## Finding the strain along [010] under uniaxial stress that gives Pb2TeSeO6 (Pm) a chosen minimum direct gap

The strain along [010] under uniaxial stress is varied until the minimum direct gap of Pb2TeSeO6 (Pm), calculated with PBE in Quantum ESPRESSO 7.5, lies within 0.01 eV of 2.68 eV. The structures were relaxed beforehand with PBEsol. Calculations are available only at -3, -2, -1 and 0 %.

At 0 %, the first run gives 2.61 eV. Too low at the end of the range: the first run leaves only one side to search. Running -2 % next gives 2.73 eV. The last two runs, joined by a straight line, point to about -1.2 %. At -1 %, the nearest available setting, the value is 2.67 eV. The result is within the tolerance, and no further run is needed.